We search for the strain along [001] under uniaxial stress at which the band gap of MgGeO3 (C2/c) reaches 4.346 eV within 0.009 eV, computing each run with HSE06@PBE in GPAW. We first relax all structures with PBEsol and then run the calculations on them. We restrict the calculations to the settings 0, +1.2, +2.4 and +3.6 %, since the setup admits no others.

We start at 0 % and obtain 4.520 eV.

An extreme setting opens the search, and its result exceeds the target. The remaining candidates therefore all lie on one side. The protocol now runs +2.4 % and records 4.407 eV.

A straight line through the last two runs reaches the target at about +3.7 %. The nearest available setting is +3.6 %, and it gives 4.345 eV.

This is close enough to the target of 4.346 eV, and the protocol ends after three runs.

Below we list the runs described so far, one row per run, in order of execution.

```
strain (%)  band gap (eV)
0                   4.520
2.4                 4.407
3.6                 4.345
```